Which of 10 crystals of space group P-4m2 that contain lead has a maximum zone-centre phonon frequency without LO shift of 129.03 cm⁻¹, within 10.00 cm⁻¹? To find out, the maximum zone-centre phonon frequency without LO shift is calculated with PBE in CP2K 2026.2 for one candidate at a time. We begin from the mean nearest-neighbour distance of the candidates, taken from earlier calculations and given in the table that follows.

```
candidate  mean nearest-neighbour distance (Å)
SiGe2Pb                                 2.5540
SnPb3                                   3.0052
CdPbSe2                                 2.7872
KCuPbN2                                 2.4302
KLiPbN2                                 2.3874
KAgPbN2                                 2.5242
GePb2C                                  2.4968
Pb3C                                    2.5968
Pb2TeSe                                 3.0432
GePb3                                   2.8843
```

To guide the choice, we rely on earlier results for crystals of space group P-4m2 that contain lead: in these, a larger mean nearest-neighbour distance is mostly found together with a lower maximum zone-centre phonon frequency without LO shift.

Starting with KCuPbN2, we obtain a maximum zone-centre phonon frequency without LO shift of 319.93 cm⁻¹.

Since the value is too high, we choose CdPbSe2, which has a larger mean nearest-neighbour distance of 2.7872 Å. The calculation yields 148.70 cm⁻¹.

From a straight line through the two latest results, the target should be near a mean nearest-neighbour distance of 2.8282 Å. The nearest candidate left is GePb3, at 2.8843 Å, with a result of 160.78 cm⁻¹.

With GePb3 the value moves away from the target, which shows that the mean nearest-neighbour distance is not the only factor. We carry on with the search. We are above the target, so a crystal with a larger mean nearest-neighbour distance comes next. For SnPb3, with 3.0052 Å, the value is 131.21 cm⁻¹.

This value lies within the tolerance of the target, so this crystal is the one we were looking for.